The task is to find the pressure at which AlPd (CsCl type) has a density of 7.600 g/cm³, within 0.050 g/cm³. I use revPBE in Quantum ESPRESSO 7.5 for the calculations. Keep in mind that the calculations cover just 0, 5, 10 and 20 GPa. Values in between were not computed.

At 5 GPa, the first result is 7.747 g/cm³. The value so far is too high. Since pressure raises the density, I know which side to search on, and I try 0 GPa next. It gives 7.507 g/cm³. Neither 0 GPa nor 5 GPa gives a result within the tolerance, although they are neighbours and 7.600 g/cm³ lies between their results. There is no setting in between to try. The closest is 0 GPa, at 7.507 g/cm³, and a straight line between the two results suggests about 1.9 GPa.